## Searching films with (100) faces that contain platinum for a given surface energy

Which crystal, of 13 films with (100) faces that contain platinum, reaches a surface energy of 1.688 J/m², within 0.040 J/m²? Candidates are calculated singly with SevenNet-0 in SevenNet.

The table lists the mean nearest-neighbour distance of each candidate, taken from earlier calculations.

\begin{tabular}{lrrr}
\hline
candidate & crystal structure & film & mean nearest-neighbour distance (Å) \\
\hline
PdPtSi2(100) & Pmn2\_1 & 3.5 Å & 2.40 \\
PtIrO4(100) & P-42\_1m & 6.9 Å & 1.96 \\
Ni3Pt(100) & C2/m & 12.7 Å & 2.50 \\
PtRuRe2Si2(100) & Pmn2\_1 & 5.9 Å & 2.45 \\
K3PtO2(100) & P4\_2/mnm & 6.3 Å & 2.27 \\
NiPtSi2(100) & Pmn2\_1 & 5.2 Å & 2.32 \\
FeCoPt(100) & Imm2 & 6.6 Å & 2.49 \\
CoNi2PtSi4(100) & P2\_1/m & 7.7 Å & 2.31 \\
MgPd2Pt5(100) & I4/mmm & 7.8 Å & 2.72 \\
Fe3Ni2Pt(100) & Cmmm & 5.5 Å & 2.48 \\
NiPtSiGe(100) & Pmn2\_1 & 5.3 Å & 2.35 \\
PtIrGe2(100) & Pmn2\_1 & 5.5 Å & 2.44 \\
Al2NiPt(100) & Pmn2\_1 & 8.3 Å & 2.49 \\
\hline
\end{tabular}

Earlier results for films with (100) faces that contain platinum suggest that a larger mean nearest-neighbour distance usually comes with a higher surface energy. The search uses this.

The search starts with NiPtSiGe(100), which gives 1.022 J/m². The result falls short of the target, so a crystal with a larger mean nearest-neighbour distance follows. Ni3Pt(100), with 2.50 Å, gives 1.669 J/m². The result lies within the tolerance, so this is the crystal being sought.